For MgZn2Cd2S5 (R3m), which pressure gives a lattice parameter c of 49.0882 Å, within 0.0600 Å? I find out by running PBE calculations in the unnamed plane-wave code. For this exercise, runs are possible at 0, 2, 4 and 6 GPa only.

At 0 GPa, the first result is 49.5633 Å.

The current result is too high. I use the fact that pressure usually shortens the lattice parameters to choose the side, and run 2 GPa. The result is 49.1199 Å. That is within the tolerance, which ends the search.